# Finding the biaxial strain in the (001) plane at which Ga2In2AsP3 (Pm) reaches a given density

The problem is to find the biaxial strain in the (001) plane at which the density of Ga2In2AsP3 (Pm) reaches 4.662 g/cm³, within 0.008 g/cm³. Calculations with r2SCAN+rVV10 in VASP are used to answer it. Runs may be carried out at -0.75, 0, +0.75 and +1.5 %, and at no other settings.

A first calculation at 0 % gives a value of 4.770 g/cm³. Because stretching a crystal usually lowers its density, a result that is too high tells us on which side of the current setting to look. The next run uses +1.5 % and yields 4.666 g/cm³. This lies within the tolerance of the target, and the search ends here after two runs.